Finding the strain along [100] under uniaxial stress that gives Mg2NiO3 (Immm) the wanted mean nearest-neighbour distance

Goal: the strain along [100] under uniaxial stress that brings the mean nearest-neighbour distance of Mg2NiO3 (Immm) to 2.0933 Å, within 0.0006 Å. Each run is a calculation with rigid-ion Morse in LAMMPS 22 Jul 2025. The calculations can be set up at -1.5, -1, -0.5 and 0 %, and at no other settings.

The first run, at -0.5 %, gives 2.1013 Å.

So far the result is too high. It is known that stretching a crystal usually moves its atoms apart. That points to -1.5 % as the next setting, and it gives 2.0935 Å. The target of 2.0933 Å is now met within the tolerance, so the search ends after two runs.